For LaAlO3 (cubic perovskite), the task is to find the biaxial strain in the (111) plane at which the strain normal to the plane comes to -0.88 %, give or take 0.10 %. The runs were done with PBEsol in VASP. Since the calculations can only be done at -2, -1, +1 and +2 %, the question really comes down to which of these settings gets closest.

I started at -1 %, which gives 0.50 %. The current result is too high, and a crystal that is stretched in a plane usually gets thinner across it. Putting those two together, the next setting to try was +1 %. It gave -0.47 %. Drawing a straight line through the last two results puts the target at roughly +1.8 %. The closest setting I could use is +2 %, and it gives -0.93 %. That is close enough to -0.88 %, so no further runs were needed.

For reference, here is every run in the order it was done.

```
strain (%)	normal strain (%)
-1	0.50
1	-0.47
2	-0.93
```